Using LDA in Quantum ESPRESSO, we determine at which biaxial strain in the (0001) plane the density of NiAs (NiAs type) comes to 7.975 g/cm³, within 0.009 g/cm³. The data set covers the settings 0, +0.75, +1.5 and +2.25 % and no others.

We begin at 0 %, where the calculation gives 8.166 g/cm³.

The value so far is too high. Since stretching a crystal usually lowers its density, the next setting to try is +0.75 %, which gives 8.101 g/cm³.

From the last two runs, a linear estimate places the target at roughly +2.20 %. The next run is at +2.25 %, the closest available setting, and yields 7.977 g/cm³.

The value is within the tolerance, which completes the search after three runs.

All runs discussed so far are collected in the following table, in the order they were made.

```
strain (%)  density (g/cm³)
0                     8.166
0.75                  8.101
2.25                  7.977
```